The question was which of 11 crystals of four elements has a mean nearest-neighbour distance of 2.9666 Å, within 0.0200 Å. The mean nearest-neighbour distance had to be calculated with PET-OMat-S in UPET for one candidate at a time. The table below lists the mean atomic mass of each candidate, which was known beforehand:

| candidate | mean atomic mass (u) |
|---|---|
| HfMo2SiO8 (I-4) | 43.9 |
| ZrHf2MoO8 (Pmm2) | 56.0 |
| Fe3NiSb3As5 (Pm) | 80.5 |
| ZrCr2MoN4 (P3m1) | 43.4 |
| NaLiI6O16 (P-4) | 43.6 |
| Sn3TeSeS (P3m1) | 99.1 |
| Ti2AlFeO6 (R-3) | 27.5 |
| AlGa3Sb2P2 (Fmm2) | 67.7 |
| NaCu4SeS3 (P3m1) | 50.3 |
| Ga4AsP2N (R3m) | 53.7 |
| CoPdPt2Si4 (Pm) | 83.5 |

The search was guided by a trend seen in earlier results for crystals of four elements, namely that a higher mean atomic mass mostly comes with a larger mean nearest-neighbour distance.

Starting with Ti2AlFeO6, I obtained a mean nearest-neighbour distance of 1.9503 Å. The result being too low, the next candidate was CoPdPt2Si4, which has a higher mean atomic mass (83.5 u). It gave 2.3741 Å. That is too low, so I took a crystal with a higher mean atomic mass next: Sn3TeSeS, with a mean atomic mass of 99.1 u. It gave 2.9689 Å. That result identifies the crystal I was looking for, and no further candidates were examined.